Our goal was a film height of 5.75 Å, within 0.01 Å, for HfBrN (single layer). The question was which biaxial strain in its plane gave this, and we found out by calculation with PET-OMat-S+D3(BJ) in UPET. We could only run calculations at 0, +1, +2 and +3 %, so we limited the search to these settings.

The first run, at 0 %, gave 5.89 Å. We had started at one end of the range, and the result there was already too high. Because no setting lay further out on that side, the search could only continue in the other direction. The next run used +2 % and returned 5.79 Å. The last two runs defined a straight line, which met the target at about +2.8 %. We chose +3 % as the nearest setting, and it gave 5.75 Å. The value lay within the tolerance, and the search was complete after three runs.

Here are all of the runs from this walkthrough, listed in the order they were made.

```
strain (%)  height (Å)
0                 5.89
2                 5.79
3                 5.75
```